### The biaxial strain in its plane required for a prescribed mean nearest-neighbour distance in C (single layer)

The aim is to find the biaxial strain in its plane at which the mean nearest-neighbour distance of C (single layer) equals 1.431 Å to within 0.003 Å. I use PBE calculations carried out with VASP. For this question I was limited to -1.2, 0, +1.2 and +2.4 %.

A first calculation at 0 % results in 1.425 Å.

At this point my result was too low. It is known that stretching a crystal usually moves its atoms apart, so the next setting I chose was +1.2 %, and it yielded 1.442 Å.

The search ended without a match. Between the adjacent settings 0 % and +1.2 %, the result passes through 1.431 Å, but neither run falls within the tolerance. Of the two, 0 % comes closest with 1.425 Å. Interpolating linearly, I estimate that the target corresponds to about +0.4 %.